Selection by density of states near the Fermi level among crystals that contain tantalum

This section searches 13 crystals that contain tantalum for one whose density of states near the Fermi level is 0.317 states/eV per atom, within 0.030 states/eV per atom. Each candidate is calculated separately with mBEEF in VASP.

Earlier calculations give the following values of mean nearest-neighbour distance for the candidates.

| candidate | mean nearest-neighbour distance (Å) |
|---|---|
| ZrTaN (P4/nmm) | 2.1482 |
| Sr2TaFeO6 (P4/mmm) | 2.1078 |
| ZrHf2TaN4 (P3m1) | 2.2166 |
| TaSn (zinc blende) | 2.6978 |
| Ta3NbMo4 (P4/mmm) | 2.7601 |
| TaNb4C2N3 (P-6m2) | 2.2097 |
| Ta2Al3Pt (R-3m) | 2.6164 |
| Ta3W2 (I4/mmm) | 2.7473 |
| TaPd (P4/nmm) | 2.6730 |
| TaNb6 (I4/mmm) | 2.8315 |
| TaC (zinc blende) | 2.0739 |
| Hf3TaN4 (P4/mmm) | 2.2016 |
| Zr2TaSi2 (P4/mbm) | 2.5699 |

Previous results for crystals that contain tantalum show mean nearest-neighbour distance and density of states near the Fermi level rising together in most cases, those with a larger mean nearest-neighbour distance having a higher density of states near the Fermi level. This was used to direct the search. The first candidate is TaPd, with a calculated density of states near the Fermi level of 0.513 states/eV per atom. The value exceeds the target. The next candidate therefore has a smaller mean nearest-neighbour distance: Zr2TaSi2, at 2.5699 Å, which gives 0.374 states/eV per atom. The result lies above the target, so ZrHf2TaN4, whose mean nearest-neighbour distance is smaller at 2.2166 Å, is calculated next. It yields 0.331 states/eV per atom. Its value lies within the tolerance, and it is thus the crystal sought.